For SnPbI6 (single layer), we want an effective hole mass of 1.57 mₑ (within 0.03 mₑ) and ask which biaxial strain in its plane gives it. Calculations with GLLB-SC in GPAW 26.7.0 were used to find out. We did not relax the structures in this step. They had already been relaxed with PBEsol. The runs were limited to 0, +1.2, +2.4 and +4.8 %, so no other settings were available to us.

At 0 %, the result is 1.37 mₑ. The value from the first run, at the extreme setting, was too low. With only one direction left to go, we moved on to +2.4 %. This run gave 1.56 mₑ. This meets the target of 1.57 mₑ within the tolerance, which ends the search.